Using HSE06+D3(BJ) in VASP, I searched for the strain along a shortest lattice vector under uniaxial stress that gives Bi2Sb2Te5Se (single layer) a minimum direct gap of 1.31 eV, within 0.01 eV. The crystal structures had been relaxed with PBEsol before these calculations. The available settings are 0, +0.75, +1.5 and +3 %, and I have no runs between them.

My first run is at 0 % and yields 1.34 eV. At the extreme setting used first, the computed value is too high. The remaining settings lie on a single side, and +0.75 % is taken next. It gives 1.31 eV. That is close enough to the target of 1.31 eV, and the search ends here.